Out of 14 crystals of space group P6/mmm, one is sought whose product of resistivity and mean free path equals 16.548 ×10⁻¹⁶ Ω m² within 0.600 ×10⁻¹⁶ Ω m². The product of resistivity and mean free path is computed candidate by candidate with r2SCAN in VASP.

The starting point is the volume per atom of each candidate, taken from earlier calculations. The table lists them.

| candidate | volume per atom (Å³) |
|---|---|
| ZrB2 | 10.289 |
| LaRu2 | 22.781 |
| YB2 | 12.148 |
| AlP2 | 15.398 |
| SrSi2 | 22.692 |
| YSi2 | 19.106 |
| MoB2 | 8.745 |
| Al2Mo | 14.974 |
| SrGa2 | 25.643 |
| LaGa2 | 23.895 |
| TaB2 | 9.142 |
| LaPd2 | 22.613 |
| NbB2 | 9.345 |
| TaC2 | 9.194 |

The choice among candidates rests on a trend seen earlier for crystals of space group P6/mmm. There, a larger product of resistivity and mean free path mostly accompanies a larger volume per atom.

First, TaC2 is examined. Its product of resistivity and mean free path is 4.646 ×10⁻¹⁶ Ω m². The result is below the target. Moving to a larger volume per atom leads to LaPd2, whose volume per atom is 22.613 Å³. The calculation gives 16.386 ×10⁻¹⁶ Ω m². This crystal meets the target of 16.548 ×10⁻¹⁶ Ω m² within the tolerance. Two runs were needed in total.